**Screening crystals that contain copper by elastic constant C11**

Among 10 crystals that contain copper, we seek one with an elastic constant C11 of 185.1 GPa within 7.0 GPa. The calculations use HSE06 as implemented in VASP 6.6.1, one candidate at a time. Previous calculations provide the volume per atom for all candidates. The table below collects them.

```
candidate  structure  volume per atom (Å³)
GaCuSe2        I-42d                 22.17
AlCuSe2        I-42d                 21.89
ScCuS2          R-3m                 21.99
Al2CuAgO4      P-6m2                 10.51
Ga2CuAgO4      P-6m2                 11.56
AlCuTe2        I-42d                 27.70
ScCuSe2         R-3m                 25.32
Y2CuAgO4       P-6m2                 15.91
CuScO2          R-3m                 12.87
Sc2CuAgO4      P-6m2                 13.40
```

Previous results on crystals that contain copper indicate that the elastic constant C11 is mostly lower where the volume per atom is larger. The search relies on this trend. Our first candidate, Al2CuAgO4, yields 310.3 GPa. The value lies above the target, so we move to a larger volume per atom. AlCuSe2 has 21.89 Å³ and gives 97.5 GPa. A straight line through the last two results puts the target at a volume per atom of about 17.21 Å³. Among the remaining candidates, Y2CuAgO4 comes nearest, at 15.91 Å³. It gives 186.5 GPa. With this result inside the tolerance, the search identifies this crystal and stops.